The target is a phonon-limited resistivity at 300 K of 18.9 μΩ cm for NbN (NiAs type), within 0.1 μΩ cm, and the setting to be found is the biaxial strain in the (0001) plane. All runs use r2SCAN in the unnamed plane-wave code. Only the settings -1, 0, +1 and +2 % can be used for the calculations.

We start at +1 %, which gives 18.4 μΩ cm. That is below the target, but one point does not tell which way to go. A run at -1 % gives 17.9 μΩ cm. The value moved away from the target, so the search continues on the other side, at +2 %. It gives 18.9 μΩ cm. This meets the tolerance, and no further runs are needed.